This search looked for a crystal among 13 manganese-doped crystals that contain oxygen whose maximum gap near the Fermi level came to 0.64 eV within 0.05 eV, calculating each candidate in turn with PBEsol in the unnamed code.

Values of the change in volume per atom, taken from earlier calculations, were available for all candidates and are listed below.

| candidate | crystal structure | defect | change in volume (%) |
|---|---|---|---|
| ZnO | zinc blende | Mn-doped, cell of 54 atoms | 0.320 |
| KAgO | I4/mmm | Mn-doped, cell of 36 atoms | -0.106 |
| SnO2 | P4_2/mnm | Mn-doped, cell of 24 atoms | -3.116 |
| PbTiO3 | P4mm | Mn-doped, cell of 40 atoms | -2.721 |
| ZrO2 | P4_2/nmc | Mn-doped, cell of 24 atoms | -1.077 |
| SrTiO3 | I4/mcm | Mn-doped, cell of 40 atoms | -1.123 |
| Cu2O | Pn-3m | Mn-doped, cell of 24 atoms | 0.863 |
| MgGeO3 | R-3 | Mn-doped, cell of 40 atoms | 0.821 |
| ScVO4 | I4_1/a | Mn-doped, cell of 24 atoms | -0.352 |
| MgZnO2 | Cm | Mn-doped, cell of 24 atoms | 0.768 |
| ThTi2O6 | C2/c | Mn-doped, cell of 36 atoms | -0.681 |
| ScFeBi2O6 | R3 | Mn-doped, cell of 40 atoms | -0.214 |
| Ta2O5 | C2/c | Mn-doped, cell of 28 atoms | -2.246 |

Earlier results for manganese-doped crystals that contain oxygen had shown that those with a larger change in volume per atom mostly had a smaller maximum gap near the Fermi level. This guided the choice of candidates.

Mn-doped Ta2O5 was calculated first and gave 0.70 eV.

A result that high called for a larger change in volume per atom. The next candidate, Mn-doped SrTiO3, with a change in volume per atom of -1.123 %, gave 1.48 eV.

The result for Mn-doped SrTiO3 moved away from the target, against the rule of thumb, so the change in volume per atom was not all that counted. The search went on. Since the value was above the target, the search moved to a larger change in volume per atom with Mn-doped Cu2O, at 0.863 %, which gave 0.27 eV.

A linear estimate through the last two results suggested a change in volume per atom near 0.256 %. The nearest remaining candidate, Mn-doped ZnO at 0.320 %, yielded 0.33 eV.

The value lay below the target. Mn-doped ScVO4, with a smaller change in volume per atom of -0.352 %, was calculated next and gave 0.99 eV.

The linear estimate from the last two results pointed to a change in volume per atom of about 0.004 %, and Mn-doped KAgO, whose change in volume per atom was -0.106 %, came closest of the remaining crystals. It gave 0.66 eV.

This crystal was the one sought, and no further candidates were examined.